### Dependence of the in-plane stress of Li3SbS3 (R-3) on biaxial strain in the (0001) plane

The question addressed here is at which biaxial strain in the (0001) plane the in-plane stress of Li3SbS3 (R-3) reaches 0.982 GPa, within 0.100 GPa. It is answered by MACE-MPA-0 calculations in MACE 0.3.16. Only the settings -2, -1, +1 and +2 % are accessible to the calculations.

At -2 %, the first calculation yields -1.261 GPa. The current value is too low. It is known that more stretching needs more tensile stress. The search therefore moves to +1 %, which yields 0.544 GPa. From a linear estimate based on the last two runs, the target lies at about +1.7 %. The next run is therefore made at +2 %, the nearest available setting, and gives 1.017 GPa. The target, 0.982 GPa, is thus reached within the tolerance after three runs.